### Finding the share of Ba replaced by Sr that gives Ba (bcc) a target volume per atom

We ask at which share of Ba replaced by Sr the volume per atom of Ba (bcc) reaches 50.92 Å³, within 0.40 Å³, and answer with PET-OMAD-S calculations in UPET. Runs are available at 0, 25, 50, 75 and 100 % and at no other setting.

A first calculation at 50 % gives 55.32 Å³. Since the value exceeds the target and one run gives no direction, we add a run at 25 %. It returns 56.23 Å³. The last step goes the wrong way, so we try 75 %, on the other side. It gives 52.92 Å³. The value moves toward the target without reaching it, so the next run goes further, to 100 %, and yields 51.06 Å³. That meets the target of 50.92 Å³ within the tolerance, and the search stops after four runs.